Among 16 crystals of four elements, the one with a formation energy of -2.19 eV/atom, within 0.09 eV/atom, is sought. The formation energy is calculated for one candidate at a time, with r2SCAN in VASP. The mean nearest-neighbour distance of each candidate is known from earlier calculations. The values are listed below.

\begin{tabular}{lrr}
\hline
candidate & structure & mean nearest-neighbour distance (Å) \\
\hline
Y2AlInN4 & P3m1 & 2.0885 \\
TiAlBi2O6 & P4/mmm & 2.0561 \\
Ta2Mo2Si5Ge3 & Amm2 & 2.6554 \\
K2CaC2O6 & R-3m & 1.6655 \\
SrZrAl2O6 & R32 & 1.9579 \\
Zn3BiAs2P & P-6m2 & 2.4689 \\
Cs2PtCl3F3 & Fmm2 & 2.3994 \\
Cu2ZnSnS4 & I-4 & 2.3224 \\
Hf3VWC5 & R3m & 2.2151 \\
Mg2ZnSnO4 & P4/mmm & 2.2613 \\
Mg3Zn3Te5S & P3m1 & 2.6193 \\
BaAg2SnS4 & C2/m & 2.6819 \\
TaBe2SbAs4 & Pmm2 & 2.3670 \\
Nb3VCN3 & Pmm2 & 2.1285 \\
SrCa2AsN & P4/mmm & 2.6165 \\
CeCdCuO4 & I4mm & 2.1192 \\
\hline
\end{tabular}

The choice is guided by earlier results for crystals of four elements. In these, a larger mean nearest-neighbour distance mostly went with a higher formation energy. A first calculation is made for Cu2ZnSnS4. It gives -0.58 eV/atom. The result is too high. A smaller mean nearest-neighbour distance is therefore sought. SrZrAl2O6 is chosen (1.9579 Å), and it gives -3.34 eV/atom. A linear estimate points to a mean nearest-neighbour distance of about 2.1098 Å. Among the remaining crystals, CeCdCuO4 is closest (2.1192 Å). For it, -2.04 eV/atom is found. The target is placed at a mean nearest-neighbour distance of about 2.1006 Å by a straight line. The nearest candidate left is Y2AlInN4, with 2.0885 Å. It gives -1.18 eV/atom. Against the rule of thumb, Y2AlInN4 led away from the target. Clearly, the mean nearest-neighbour distance does not decide everything. Further candidates are tried. We need a lower value, so we choose TiAlBi2O6 with its smaller mean nearest-neighbour distance of 2.0561 Å. It gives -2.18 eV/atom. The crystal sought has therefore been found.